**Which of the crystals of three elements has the cohesive energy I need**

Goal: find which of 9 crystals of three elements comes to a cohesive energy of 4.74 eV/atom, within 0.10 eV/atom. I ran AFQMC in the unnamed code, one candidate after another. Structure relaxation was done earlier with r2SCAN, and I kept those structures here.

For each candidate the mean atomic mass is already known and given here.

```
candidate         mean atomic mass (u)
Al3InN4 (P-43m)                  31.47
Sr2SiO4 (I4/mmm)                 38.19
Ca2SiO4 (I4/mmm)                 24.61
ZnBeTe2 (R3m)                    82.40
AlAgSe2 (P3m1)                   73.20
Sr3PbO4 (Pm-3m)                  66.76
LiInTe2 (P3m1)                   94.24
CaMgC4 (Cmmm)                    18.74
Ca2CdO3 (P-3m1)                  40.09
```

Among crystals of three elements, a higher mean atomic mass has mostly gone with a lower cohesive energy in earlier results, so I let that guide which candidate to try.

I started with Al3InN4, which gives 5.26 eV/atom. To bring the value down I chose Ca2CdO3, with a higher mean atomic mass (40.09 u). It gives 4.73 eV/atom. That is close enough to 4.74 eV/atom, so the search ends with this crystal.